### Searching boron-doped crystals for a target maximum gap near the Fermi level

Which of 14 boron-doped crystals has a maximum gap near the Fermi level of 0.71 eV, within 0.10 eV? I calculate the maximum gap near the Fermi level with PBEsol in Quantum ESPRESSO, one candidate at a time. The distance to the site's neighbours of each candidate is known from earlier calculations and is listed below.

```
candidate  crystal structure                                                              defect  mean distance to neighbours (Å)
SnC              zinc blende                                           B-doped, cell of 32 atoms                            2.204
SiC                 wurtzite                                           B-doped, cell of 36 atoms                            1.939
HfGeO4                  Cmmm  B-doped, −0.8% biaxial strain in the (010) plane, cell of 24 atoms                            2.096
SiCO4                     P1                                           B-doped, cell of 24 atoms                            1.459
Hf2GeO6                 C222                                           B-doped, cell of 36 atoms                            1.456
AlN                rock salt                                           B-doped, cell of 32 atoms                            1.926
Si2GeN4                I-42d                                           B-doped, cell of 28 atoms                            1.596
HfSi2SnO8              I-4m2                                           B-doped, cell of 36 atoms                            1.493
Si5SnC6                 P3m1                                           B-doped, cell of 48 atoms                            1.791
Ti2Si3C5                  Cm                                           B-doped, cell of 30 atoms                            2.029
ZnCdSe2                P-4m2                                           B-doped, cell of 32 atoms                            2.117
Si                   diamond                                           B-doped, cell of 32 atoms                            2.053
ZnSiN2                   R3m                                           B-doped, cell of 28 atoms                            1.431
TlAgGeF6               F-43m                                           B-doped, cell of 36 atoms                            1.643
```

I chose candidates with this in mind: among boron-doped crystals, earlier results show that the maximum gap near the Fermi level is mostly smaller where the distance to the site's neighbours is larger. Starting with B-doped ZnSiN2, I obtain a maximum gap near the Fermi level of 1.17 eV. To bring the value down, I pick B-doped HfSi2SnO8, with a larger distance to the site's neighbours (1.493 Å), and get 2.54 eV. The result for B-doped HfSi2SnO8 moved away from the target, against the rule of thumb, so the distance to the site's neighbours is not all that counts. I continue the search. Since the value is above the target, I choose B-doped Si5SnC6, whose distance to the site's neighbours is larger at 1.791 Å. Its result is 1.19 eV. A linear estimate from the last two results points to a distance to the site's neighbours near 1.897 Å. The closest remaining candidate is B-doped AlN, at 1.926 Å, which gives 2.99 eV. Contrary to the rule of thumb, B-doped AlN took the value further from the target. The distance to the site's neighbours clearly does not decide everything, and I go on. To bring the value down, I pick B-doped SnC, with a larger distance to the site's neighbours (2.204 Å), and get 0.72 eV. So this crystal is the one I was looking for, found after five runs.